The question here is at which pressure the lattice parameter a of AlCo (CsCl type) reaches 2.788 Å, within 0.002 Å. It is answered with MS2 calculations in GPAW 26.7.0. Calculations for this entry are available only at 0, 3, 6 and 9 GPa.

A first calculation at 0 GPa returns 2.828 Å.
So far the result is too high. It is known that pressure usually shortens the lattice parameters, so 3 GPa is the natural next step, and it gives 2.814 Å.
A straight line through the last two runs reaches the target at about 8.6 GPa. The nearest available setting is 9 GPa, which gives 2.789 Å.
With this the result falls inside the tolerance, so no further runs are needed.